## A target basal-plane lattice thermal conductivity at 300 K for MoS2 (P6_3/mmc) and the strain along [1-100] under uniaxial stress that yields it

This search concerns MoS2 (P6_3/mmc). We want its basal-plane lattice thermal conductivity at 300 K to come to 92.50 W/(m K), within 0.30 W/(m K), by choosing the strain along [1-100] under uniaxial stress. Each setting is calculated with PET-OMat-S+D3(BJ) in UPET. The calculations can be done only at -3, -2, -1 and 0 %.

A first run at 0 % gives 89.43 W/(m K). The first run was made at an extreme setting. Its result was too low. That leaves only the settings on one side. The next choice is -2 %, which gives 92.41 W/(m K). The tolerance is met. The search took two runs in total.